**The share of P replaced by As at which TaP (I4_1md) attains a given Debye temperature**

To determine the share of P replaced by As at which TaP (I4_1md) attains a Debye temperature of 364 K, within 3 K, a series of PET-OMAD-S calculations was carried out in UPET. Only the settings 0, 25, 50, 75 and 100 % can be examined, as the runs are restricted to these values.

A first run at 0 % produces 411 K.

With the first run placed at one end of the range of settings and its result too high, the remaining candidates all lay on one side, and the following run, at 50 %, gave 378 K.

The straight line connecting the two latest results crosses the target at about 71 %, and the nearest available choice, 75 %, gives 363 K.

At 75 %, with 363 K, the target of 364 K is met after three runs in total.

The runs described above are listed in the following table in the order in which they were carried out.

| share replaced (%) | elastic Debye temperature (K) |
|---|---|
| 0 | 411 |
| 50 | 378 |
| 75 | 363 |